Using LDA in VASP, we searched for the biaxial strain in the (0001) plane at which Al2PN (R3m) has a mean nearest-neighbour distance of 2.0098 Å, within 0.0007 Å. Only -2.4, -1.6, -0.8 and 0 % are available as settings for the runs.

At −1.6 %, the result is 2.0054 Å. It is known that stretching a crystal usually moves its atoms apart. The result so far was too low, so the next setting was 0 %. This gave 2.0150 Å. A straight line through the last two runs reaches the target at about −0.87 %. The nearest available setting is −0.8 %, which gives 2.0103 Å. The search stops here, since the result matches 2.0098 Å within the tolerance.

We list the runs in the table below. They appear in the order in which they were made.

```
strain (%)  mean nearest-neighbour distance (Å)
−1.6                                     2.0054
0                                        2.0150
−0.8                                     2.0103
```